# Determination of the biaxial strain in the (0001) plane at which RuBiO3 (R3c) attains a specified density

This record addresses the following question: at which biaxial strain in the (0001) plane does the density of RuBiO3 (R3c) reach 9.56 g/cm³, within 0.01 g/cm³? The answer is determined by calculations with PBE in VASP. The search is restricted to the computed settings, namely -1.5, 0, +1.5 and +3 %.

The run at 0 %, the first of the series, gives 9.66 g/cm³. As stretching a crystal usually lowers its density, and the value obtained so far was too high, the search continued with +1.5 %. The result was 9.56 g/cm³. The result is close enough to 9.56 g/cm³, so no further runs are needed. The search took two runs.